## Volume per atom needed for the target band gap of PbTe (rock salt)

Goal: the volume per atom at which the band gap of PbTe (rock salt) reaches 0.96 eV, within 0.01 eV. Calculations with revPBE in VASP answer this. Runs are possible only at 33.428, 33.604, 34.373, 34.99, 35.719, 37.177 and 37.906 Å³.

At 35.719 Å³, the first run gives 0.90 eV. The value is too low. With one run the direction is unknown, so we try 37.906 Å³, which gives 0.99 eV.

The last two runs, joined by a straight line, point to about 37.18 Å³. The nearest setting available is 37.177 Å³, which gives 0.96 eV. The target, 0.96 eV, is met within tolerance. Search complete.